The lattice parameter c of Al2CuAuSe4 (I-4) as a function of pressure, with a search for a target value

I look for the pressure at which the lattice parameter c of Al2CuAuSe4 (I-4) comes to 11.064 Å, within 0.010 Å, using MACE-MPA-0 in MACE. Only the settings 0, 1, 2 and 4 GPa can be calculated here.

The first run, at 0 GPa, gives 11.200 Å.

So far the result is too high, and pressure usually shortens the lattice parameters. I therefore tried 1 GPa next and got 11.134 Å.

The last two runs, joined by a straight line, point to about 2.1 GPa. I take 2 GPa as the nearest setting and obtain 11.070 Å.

That is close enough to the target of 11.064 Å, and the search ends here.